**Which of the crystals of space group R3m has the wanted elastic constant C12**

Which crystal, of 16 crystals of space group R3m, reaches an elastic constant C12 of 268 GPa, within 6 GPa? Candidates are calculated singly with SevenNet-l3i5 in SevenNet. The table lists the mean nearest-neighbour distance of each candidate, taken from earlier calculations.

<table>
<tr><th>candidate</th><th>mean nearest-neighbour distance (Å)</th></tr>
<tr><td>Si9Sn7</td><td>2.525</td></tr>
<tr><td>InBN2</td><td>1.706</td></tr>
<tr><td>Al2SbAs</td><td>2.551</td></tr>
<tr><td>AlBP2</td><td>2.057</td></tr>
<tr><td>SiGePbC</td><td>2.270</td></tr>
<tr><td>AlInBiAs</td><td>2.629</td></tr>
<tr><td>Al2Ga3AsP4</td><td>2.385</td></tr>
<tr><td>Zn5Te4S</td><td>2.580</td></tr>
<tr><td>TiWN</td><td>2.100</td></tr>
<tr><td>Al8Sb3AsP4</td><td>2.455</td></tr>
<tr><td>Zn5Hg2TeS6</td><td>2.422</td></tr>
<tr><td>Zn4HgTe2Se3</td><td>2.557</td></tr>
<tr><td>In5As2P3</td><td>2.598</td></tr>
<tr><td>Zn3Cu2O5</td><td>1.984</td></tr>
<tr><td>SrTiO3</td><td>2.060</td></tr>
<tr><td>Zn7SeS6</td><td>2.365</td></tr>
</table>

For crystals of space group R3m, earlier results link a larger mean nearest-neighbour distance to a lower elastic constant C12 in most cases, which helps pick the next candidate.

TiWN comes first. Its elastic constant C12 is 195 GPa.

Since the value is too low, Zn3Cu2O5 is tried next for its smaller mean nearest-neighbour distance of 1.984 Å. It gives 121 GPa.

The result of Zn3Cu2O5 is further from the target, not closer. So more than the mean nearest-neighbour distance is at work. The search goes on. Since the value is too low, InBN2 is tried next for its smaller mean nearest-neighbour distance of 1.706 Å. It gives 271 GPa.

A match. Search finished after three runs.